**Which of the crystals that contain tungsten reaches a chosen volume per atom**

Using r2SCAN in the unnamed plane-wave code, we calculate the volume per atom of 11 crystals that contain tungsten one after the other until one reaches 13.2 Å³ within 0.2 Å³. We know the mean atomic mass of all candidates in advance, as the table below shows.

| candidate | mean atomic mass (u) |
|---|---|
| TaW3C4 (Pm-3m) | 97.56 |
| W3Mo5 (Im-3m) | 128.91 |
| TaNbRu3W (P4mm) | 126.82 |
| Al2W (P6_222) | 79.27 |
| TiAlWC (P-6m2) | 67.67 |
| Ti4W5 (P-3m1) | 123.41 |
| Sr2CdWO6 (Imm2) | 56.75 |
| TaW7 (C2/m) | 183.48 |
| TiWO4 (Cm) | 49.28 |
| VWC2 (P-4m2) | 64.70 |
| WSnO5 (Pmc2_1) | 54.65 |

Among crystals that contain tungsten, a higher mean atomic mass mostly goes with a larger volume per atom, as earlier results show. The search uses this relation to choose its candidates. The first candidate is Ti4W5, and its volume per atom comes out as 16.0 Å³. Too high a value calls for a lower mean atomic mass. With 64.70 u, VWC2 fits, and its calculation yields 12.1 Å³. Drawing a straight line through the two latest results, we expect the target at a mean atomic mass of roughly 81.26 u. Al2W, with 79.27 u, lies nearest among the rest. It yields 15.2 Å³. From a linear estimate through the last two points, the target requires a mean atomic mass near 69.87 u. The nearest remaining candidate is TiAlWC, at 67.67 u, which gives 13.3 Å³. With this crystal the search reaches its goal. It takes four runs in all.